The pressure at which ZrSi2GeO8 (P3) reaches a target effective electron mass

Calculations with PBE in GPAW 26.7.0 were used to find the pressure at which ZrSi2GeO8 (P3) has an effective electron mass of 0.697 mₑ, within 0.007 mₑ. No setting other than 0, 2, 4 and 8 GPa is accessible to the calculations.

The starting point was 2 GPa, which gave 0.715 mₑ.
The result exceeded the target. A second run at 4 GPa was needed to see which way to move, and it gave 0.680 mₑ.
The search ends without a suitable setting. The neighbouring settings 2 GPa and 4 GPa bracket the target of 0.697 mₑ. Both results lie outside the tolerance. The nearer result is 0.680 mₑ, obtained at 4 GPa. Linear interpolation places the target at about 3.0 GPa.